The goal is a density of 8.614 g/cm³, within 0.020 g/cm³, for TaNb3AsP3 (Cm). The setting to adjust is the biaxial strain in the (001) plane, and each run uses PBEsol in VASP. For this exercise, the available settings are limited to -4.5, -3, -1.5 and 0 %.

We start at 0 % and obtain 8.186 g/cm³. So far the result is too low, and it is known that stretching a crystal usually lowers its density. The search therefore continues with −3 % and obtains 8.472 g/cm³. The last two runs, joined by a straight line, point to about −4.5 %. At −4.5 %, the nearest setting available, the result is 8.616 g/cm³. The target of 8.614 g/cm³ is now met within the tolerance, and the search is complete.